## Matching a required effective hole mass within crystals of space group R-3m

This section searches 8 crystals of space group R-3m for an effective hole mass of 0.365 mₑ ± 0.020 mₑ. Calculations use TPSS in VASP, one candidate at a time. Structure relaxation was carried out with r2SCAN prior to the calculations reported here. The table lists the band gap of every candidate, taken from earlier calculations.

```
candidate  band gap (eV)
HfSnO4               2.5
LiTaN2               1.4
TaAgN2               0.9
HfTiO4               1.6
TaCuN2               0.5
HfSiO4               1.8
ZrHfO4               3.6
CdPbSe2              0.4
```

For crystals of space group R-3m, earlier results indicate that the effective hole mass is mostly larger where the band gap is larger. Candidates are selected accordingly. For TaCuN2, the first candidate, the calculation gives 0.326 mₑ. This is too low, so a crystal with a larger band gap is next: TaAgN2, with 0.9 eV. It gives 0.330 mₑ. The result falls short of the target. The next choice, LiTaN2, has a larger band gap of 1.4 eV and gives 0.354 mₑ. The result matches 0.365 mₑ, so this crystal is the one sought. The search ends after three runs.